**Finding the biaxial strain in the (001) plane that gives MgO (rock salt) a set minimum direct gap**

Using PBEsol in Quantum ESPRESSO, we searched for the biaxial strain in the (001) plane giving a minimum direct gap of 4.512 eV for MgO (rock salt), to within 0.010 eV. Structural relaxation had been done separately, with PBE. Only the settings -2.4, -1.6, -0.8 and 0 % were accessible to the calculations.

At -2.4 %, the first result was 4.668 eV. Because the first run, at an extreme setting, already gave a value that was too high, the search could only move in one direction. -1.6 % came next and gave 4.590 eV. A straight line through the last two runs reached the target at about -0.80 %. The nearest available setting was -0.8 %, which gave 4.509 eV. It was within the tolerance, so the search stopped there.